### Picking out one of the crystals of four elements by its effective electron mass

Which of these 12 crystals of four elements has an effective electron mass of 0.33 mₑ, within 0.02 mₑ? We find out by calculating effective electron mass for one candidate after another with GLLB-SC in GPAW 26.7.0. Before any of this, the crystal structures were relaxed using PBEsol.

For each candidate, the minimum direct gap is already known from earlier calculations, as shown in the table.

| candidate | structure | minimum direct gap (eV) |
|---|---|---|
| HgPb5Te5S | Cm | 1.4 |
| Li2CdSiSe4 | I-4 | 4.3 |
| ZrSi2GeO8 | C2 | 8.0 |
| Ca4SbBr2N | I-4m2 | 3.3 |
| Zn2BeSeS2 | Imm2 | 4.3 |
| Sr2TiPbO6 | P4mm | 2.8 |
| BaSrTi2O6 | I4mm | 3.9 |
| Zn4TeSe2S | Pmm2 | 2.0 |
| TaNbSb2O10 | Pm | 4.0 |
| Cs2LiBiBr6 | Fm-3m | 5.2 |
| RbLiTa2O6 | R32 | 4.7 |
| AlGaAsP | Pmm2 | 2.4 |

In crystals of four elements, the trend from earlier results is that the effective electron mass is mostly larger where the minimum direct gap is larger. We'll let that guide the choice.

The first candidate is RbLiTa2O6, which gives 0.60 mₑ. The value being too high, the search turns to AlGaAsP, which has a smaller minimum direct gap (2.4 eV). Its calculated value is 0.33 mₑ. So the search stops here: this crystal is the one, found after two runs.